For SnSb2Te4 (R-3m), at which pressure does the lattice parameter a come to 4.2240 Å within 0.0060 Å? This is settled by r2SCAN+rVV10 calculations in VASP 6.6.1. Runs can only be done at 0, 1.5, 3, 4.5 and 6 GPa. Nothing in between is available.

We begin at 0 GPa, which gives 4.3395 Å. 3 GPa was chosen next because pressure usually shortens the lattice parameters and the last value was too high. It comes out at 4.2687 Å. By a linear estimate the target sits at about 4.9 GPa, so the next run is at the nearest available setting, 4.5 GPa. Result: 4.2358 Å. The value moved towards the target without reaching it, so we go further, to 6 GPa, and get 4.2058 Å. No setting hits the target. 4.5 GPa and 6 GPa are neighbours and 4.2240 Å lies between their results, but neither is within the tolerance. Closest is 4.5 GPa at 4.2358 Å. A straight line between the two reaches 4.2240 Å at about 5.1 GPa.